We sought the pressure at which WC (WC type) had a product of resistivity and mean free path of 25.45 ×10⁻¹⁶ Ω m², within 0.06 ×10⁻¹⁶ Ω m², and answered the question with PBE in Quantum ESPRESSO 7.5. Only the settings 0, 4, 8 and 12 GPa were open to calculation.

The search began at 8 GPa, where the value came out at 25.85 ×10⁻¹⁶ Ω m². The value was too high. Since one run alone did not indicate the direction, a second one followed at 0 GPa, giving 26.69 ×10⁻¹⁶ Ω m². A linear estimate from the last two runs placed the target near 11.8 GPa. The run was made at the nearest available setting, 12 GPa, and gave 25.45 ×10⁻¹⁶ Ω m². It fell within the tolerance, so the search stopped at this point.